Search over biaxial strain in the (0001) plane for a wanted band gap of Si3Ge3N8 (P-6)

Calculations with PBE in Quantum ESPRESSO 7.5 determine the biaxial strain in the (0001) plane that brings the band gap of Si3Ge3N8 (P-6) to 3.17 eV within 0.03 eV. Only the settings -1.5, -0.75, 0, +0.75 and +1.5 % are available for runs.

Starting at 0 %, the result is 3.02 eV.

Too low, direction unknown from one run. Second run at +0.75 % gives 2.85 eV.

A straight line through the last two results points to about -0.66 %. The nearest setting, -0.75 %, gives 3.17 eV.

Done: -0.75 %, 3.17 eV, after three runs.